## Selecting from crystals of space group R3c by mean nearest-neighbour distance

Using UPET with PET-OMat-S, we calculate the mean nearest-neighbour distance of 15 crystals of space group R3c, one at a time, until one reaches 1.946 Å within 0.010 Å.

We list the known mean atomic mass for each candidate here.

| candidate | mean atomic mass (u) |
|---|---|
| CoSnO3 | 45.13 |
| Cu3PS3 | 45.40 |
| TlNiO3 | 62.21 |
| TiFeO3 | 30.34 |
| Au3PS3 | 102.58 |
| TiIrO3 | 57.62 |
| ZrMnO3 | 38.83 |
| MgZrO3 | 32.71 |
| AlBiS3 | 66.43 |
| Ag3PS3 | 64.39 |
| CdTiO3 | 41.65 |
| MnPtO3 | 59.60 |
| AlBiO3 | 56.79 |
| GaInO3 | 46.51 |
| TiVO3 | 29.36 |

We are guided by a trend from earlier results for crystals of space group R3c: a higher mean atomic mass mostly comes with a larger mean nearest-neighbour distance. Starting with GaInO3, we obtain a mean nearest-neighbour distance of 2.000 Å. The result is above the target. Next is CdTiO3, with a lower mean atomic mass of 41.65 u, giving 1.951 Å. This crystal is the one we were looking for, and the search ends here after two runs.